Question: which of 12 crystals that contain zinc has a formation energy of −0.55 eV/atom, within 0.04 eV/atom? The formation energy is calculated for one candidate at a time with rSCAN in VASP. Earlier calculations give the following mean nearest-neighbour distance for the candidates.

| candidate | mean nearest-neighbour distance (Å) |
|---|---|
| Zn5TeSeS3 (Imm2) | 2.400 |
| ZnBeSe2 (P3m1) | 2.292 |
| ZnPt3O6 (Cmmm) | 2.014 |
| YZn2Cu (Heusler) | 2.802 |
| Mg2ZnCdSeS3 (Amm2) | 2.438 |
| MgZnTe2O8 (P2) | 1.913 |
| MgZnSeS (P3m1) | 2.406 |
| ZnSe (zinc blende) | 2.453 |
| MgZnSe2 (P3m1) | 2.484 |
| ZnTe (zinc blende) | 2.650 |
| Zn3SeS2 (P3m1) | 2.348 |
| MgZnO2 (R-3m) | 2.104 |

Guide for the search: in crystals that contain zinc, earlier results pair a larger mean nearest-neighbour distance mostly with a higher formation energy. Run 1: YZn2Cu. Result −0.22 eV/atom. Since the value is above the target, ZnTe follows, with its smaller mean nearest-neighbour distance of 2.650 Å. It gives −0.56 eV/atom. This crystal meets the target within tolerance, found after two runs. End of search.